For 12 crystals of the Cu3Au type, the Fermi velocity is computed candidate by candidate with LDA in FLEUR until one reaches 3.4 ×10⁵ m/s within 0.1 ×10⁵ m/s. Input structures were relaxed with r2SCAN in a separate step.

For guidance, the already known mean atomic mass of the candidates is tabulated below.

```
candidate,mean atomic mass (u)
HfRu3,120.4
TaMo3,117.2
La3Tl,155.3
Fe3Pt,90.7
AlPt3,153.1
Pt3Rh,172.0
V3Ag,65.2
V3Au,87.4
Fe3As,60.6
FePd3,93.8
Au3Pt,196.5
V3Cu,54.1
```

The selection is guided by earlier results for crystals of the Cu3Au type: in these, mean atomic mass and Fermi velocity mostly increase together. The search starts with La3Tl: 2.7 ×10⁵ m/s. The value falls short of the target. Pt3Rh, whose mean atomic mass is higher at 172.0 u, is calculated next. It gives 3.5 ×10⁵ m/s. This crystal meets the criterion. The search ends after two runs.